The question is which of 9 crystals with the fluorite structure has a mean nearest-neighbour distance of 2.9263 Å, within 0.0300 Å. The mean nearest-neighbour distance is calculated with r2SCAN+D3(BJ) in VASP 6.6.1, one candidate at a time.

The mean atomic mass of every candidate is already known and is listed below.

\begin{tabular}{lr}
\hline
candidate & mean atomic mass (u) \\
\hline
CaH2 & 14.03 \\
SrH2 & 29.88 \\
AuSb2 & 146.83 \\
CuN2 & 30.52 \\
ZrSe2 & 83.06 \\
LuH2 & 59.00 \\
HgCl2 & 90.50 \\
MoO2 & 42.65 \\
BeCl2 & 26.64 \\
\hline
\end{tabular}

Within crystals with the fluorite structure, previous results suggest that a higher mean atomic mass usually comes with a larger mean nearest-neighbour distance, so the mean atomic mass serves as a guide.

1. The calculation for CaH2, the first candidate, yields a mean nearest-neighbour distance of 2.3306 Å.
2. The value is too low, which points to a higher mean atomic mass. The next choice, HgCl2 at 90.50 u, yields 2.8514 Å.
3. Since the result lies below the target, the next candidate should have a higher mean atomic mass. The crystal AuSb2, with 146.83 u, gives 2.9414 Å.

The result lies within the allowed deviation from the target, and this crystal ends the search.